Which of 11 crystals of space group Cm has a formation energy of -2.4955 eV/atom, within 0.0900 eV/atom? The formation energy is calculated for one candidate at a time with HSE06 in VASP 6.6.1. The table lists the known mean atomic mass of every candidate.

```
candidate     mean atomic mass (u)
Ag2HgSiTe3S                 107.41
Ag2HgSiTe3O                 105.40
CdAg2SnTe3S                 107.71
Na2CdSnSe3S                  68.26
AlBiO3                       56.79
Na2ZnSnSe3S                  62.38
InBiO3                       74.36
LaLu3Y2O9                    65.71
Ag2HgSiTe3Se                113.27
Al5Ga3As4P4                  47.98
MgVPO6                       22.47
```

Earlier calculations on crystals of space group Cm show mean atomic masses and formation energies rising mostly together: a higher mean atomic mass tends to come with a higher formation energy. The search relies on this. The first candidate is CdAg2SnTe3S, with a formation energy of -0.3361 eV/atom. Since the value exceeds the target, we pick Al5Ga3As4P4, with a lower mean atomic mass of 47.98 u. Its result is -0.3633 eV/atom. The last result is above the target, so MgVPO6 follows, whose mean atomic mass of 22.47 u is lower. It yields -2.4500 eV/atom. MgVPO6 gives -2.4500 eV/atom and thus meets the target of -2.4955 eV/atom.